Adjustment of the pressure to reach a chosen band gap for H2C9S2N2Cl2 (P-1)

This workflow searches for the pressure that brings the band gap of H2C9S2N2Cl2 (P-1) to 1.248 eV (tolerance 0.006 eV). Each run is an r2SCAN+D3(BJ) calculation in the unnamed plane-wave code. The permitted settings are fixed at 0, 0.5, 1, 1.5 and 2 GPa, and no other values can be requested.

Starting at 1.5 GPa gives a value of 1.189 eV. This is too low, and one run does not show which way to go, so a second run is made at 1 GPa. It gives 1.216 eV.

A linear estimate from the last two results puts the target at roughly 0.41 GPa, so the next run is at 0.5 GPa. It gives 1.248 eV. The result is close enough to 1.248 eV, and the search stops here after three runs.

A complete list of the runs, in chronological order, is given below.

\begin{tabular}{lr}
\hline
pressure (GPa) & band gap (eV) \\
\hline
1.5 & 1.189 \\
1 & 1.216 \\
0.5 & 1.248 \\
\hline
\end{tabular}